Sought: the share of Pt replaced by Pd at which the volume per atom of TiPtGe (half-Heusler) reaches 18.068 Å³, within 0.010 Å³. This is answered by calculations with BEEF-vdW in VASP. Calculations are possible at 0, 25, 50, 75 and 100 % and at no other setting.

A first run at 50 % gives 17.970 Å³.

Too low. Since one run does not show which way to go, 0 % is tried next and gives 18.064 Å³.

With this, the target of 18.068 Å³ is matched within the tolerance. The search ends here.